# Search over the strain along [010] under uniaxial stress for a target uniaxial stress of SiO2 (Ima2)

The question was at which strain along [010] under uniaxial stress SiO2 (Ima2) would have a uniaxial stress of -0.179 GPa, to within 0.020 GPa. Calculations with PBEsol in VASP were used to answer it. Because runs were possible at -1, -0.5, +0.5 and +1 % only, the search was restricted to this set of settings.

The search began at +0.5 %, with a result of 0.013 GPa. At this point the value was too high. From physics, more stretching needs more tensile stress. Following this, -1 % was run next and gave -0.229 GPa.

A straight line through the last two runs reached the target at about -0.69 %. The nearest available setting was -0.5 %, which gave -0.171 GPa. This result was close enough to the target of -0.179 GPa, and the search was stopped after three runs.